The search covers 11 crystals of space group P-4m2. For each candidate, UPET calculates the lattice thermal conductivity at 300 K with PET-MAD-S 1.6. The target is 41.3 W/(m K), with a tolerance of 3.0 W/(m K). The table below gives the known mean atomic mass of each candidate.

```
candidate	mean atomic mass (u)
ScAlN2	25.0
CdZnS2	60.5
MgCdSe2	73.7
ScInN2	46.9
ZnCdO2	52.4
ScGaN2	35.7
MgZnO2	30.4
GaBP2	35.6
InBN2	38.4
Ga4AsP3	55.8
Zn2TeSe	84.3
```

The choice of candidates is guided by earlier results for crystals of space group P-4m2. In these, the lattice thermal conductivity at 300 K is mostly lower when the mean atomic mass is higher.

1. The first candidate is ZnCdO2. Its lattice thermal conductivity at 300 K comes out as 20.5 W/(m K).
2. The result lies below the target. The search moves to a lower mean atomic mass. The next candidate is InBN2, with 38.4 u. It yields 30.6 W/(m K).
3. The value is too low. MgZnO2 is calculated next, because its mean atomic mass of 30.4 u is lower. The result is 41.0 W/(m K).

Its result matches the target of 41.3 W/(m K) within the tolerance. This crystal is the one sought.